**What biaxial strain in the (001) plane brings the volume per atom of AlAs (zinc blende) to a target value**

At what biaxial strain in the (001) plane does AlAs (zinc blende) get a volume per atom of 23.028 Å³, within 0.040 Å³? Calculations with PBE in VASP answer that. The available runs are at -3, -2, -1 and 0 %, and computing at any other setting was not possible.

At 0 %, the first calculation comes out at 23.545 Å³.
Here the physics helps: stretching a crystal usually gives it more volume. With the current value too high, the search moves to -2 %, giving 23.032 Å³.
Close enough: the result is within tolerance, and two runs were needed in total.